Finding the pressure that gives Al3NiW (I4mm) a chosen lattice parameter a

Using SevenNet 0.13.0 with SevenNet-l3i5, we search for the pressure at which Al3NiW (I4mm) reaches a lattice parameter a of 3.03 Å, within 0.01 Å. Calculations are available only at the following settings: 0, 2.5, 5, 7.5 and 10 GPa.

The first run, at 5 GPa, gives 3.01 Å. The value so far is too low. Since pressure usually shortens the lattice parameters, the next setting should lie on the side this indicates, so we try 0 GPa. It gives 3.05 Å.

From a straight line through the two most recent results, the target lies at about 2.5 GPa. So the next run is at 2.5 GPa, the nearest available setting. It gives 3.03 Å. The search therefore ends after three runs, since the result is within the tolerance.